Among 14 sheets that contain sulfur, a crystal with an effective hole mass of 2.20 mₑ is sought, within a tolerance of 0.10 mₑ. Each candidate is calculated in turn, with r2SCAN+D3(BJ) in VASP.

From previous calculations, the following values of the band gap are known for the candidates.

| candidate | form | band gap (eV) |
|---|---|---|
| Sn4Se5S3 | single layer | 1.2 |
| HfS2 | 2 layers | 1.6 |
| Sn4Se7S | single layer | 1.1 |
| TiPt2Se4S2 | 2 layers | 0.5 |
| ZrS2 | 5 layers | 1.3 |
| Pt2Sn2SeS7 | 2 layers | 1.6 |
| TiSn2S6 | 2 layers | 0.8 |
| WS2 | 4 layers | 1.3 |
| InS | single layer | 2.3 |
| PtSnSe2S2 | single layer | 1.5 |
| Cu2SO4 | 2 layers | 1.9 |
| Hf2SnS6 | single layer | 1.5 |
| ZnPS3 | 2 layers | 2.7 |
| Sn2SeS3 | 3 layers | 1.2 |

Previous results for sheets that contain sulfur point to a common tendency, namely that a larger band gap mostly accompanies a larger effective hole mass. This informs the choice.

Starting with WS2, the result was 0.67 mₑ. Too low. Following the rule of thumb, Cu2SO4 was chosen next for its larger band gap of 1.9 eV, and it gave 2.19 mₑ. The result matches the target of 2.20 mₑ, so this is the crystal that was looked for. The search took two runs.